# The biaxial strain in the (001) plane needed for a given minimum direct gap of SiGeO4 (Cmmm)

For SiGeO4 (Cmmm), the question is which biaxial strain in the (001) plane gives a minimum direct gap of 5.66 eV, with a tolerance of 0.02 eV. The runs use PBE0@PBE in GPAW. The calculations start from structures that had already been relaxed with PBEsol. Calculations are available only at 0, +1, +2 and +3 %.

At 0 %, the first calculation gives 5.80 eV. At the first setting, which lies at the edge of the range, the value was too high. The search continues on the only side left, with +2 %, and the result is 5.54 eV.

A linear estimate from the two latest runs gives about +1.1 %. Running at +1 %, the closest available setting, yields 5.67 eV. This meets the target of 5.66 eV within the tolerance, which ends the search.